The question is which of 13 crystals that contain magnesium has an elastic constant C44 of 63 GPa, within 3 GPa. The elastic constant C44 is calculated for one candidate at a time with PET-OMat-S in UPET 0.3.1. The table below lists the volume per atom of each candidate, as obtained in earlier calculations.

| candidate | structure | volume per atom (Å³) |
|---|---|---|
| MgAgN | P6_3/mmc | 14.62 |
| MgAg2 | cubic Laves | 19.88 |
| MgCuSn | half-Heusler | 20.19 |
| Mg8Te3Se4S | P3m1 | 29.09 |
| LiMgCdPd | F-43m | 17.33 |
| MgSnO3 | R-3 | 11.73 |
| MgZn2Pd | Heusler | 15.43 |
| Mg2AsBr | R3m | 29.93 |
| Na3YMgSe4 | P-43m | 29.37 |
| MgCuS2 | P-4m2 | 20.39 |
| Mg3Hg3SeS5 | P3m1 | 25.58 |
| MgPt2W | P4/mmm | 15.74 |
| LiMgHgPd | F-43m | 17.40 |

Earlier results for crystals that contain magnesium show that those with a larger volume per atom mostly have a lower elastic constant C44. This guides the choice of candidates. For LiMgHgPd, the first candidate, the result is 41 GPa. As the value is too low, a candidate with a smaller volume per atom is selected, namely MgAgN, with 14.62 Å³. Its result is 9 GPa. The value for MgAgN lies further from the target than before, although the rule of thumb suggested otherwise. Factors other than the volume per atom therefore play a role. The search is continued. To bring the result up, a candidate with a smaller volume per atom is needed. The next calculation is for MgSnO3, with a volume per atom of 11.73 Å³, and gives 65 GPa. This satisfies the tolerance, so the crystal is the one sought. The search required three runs in total.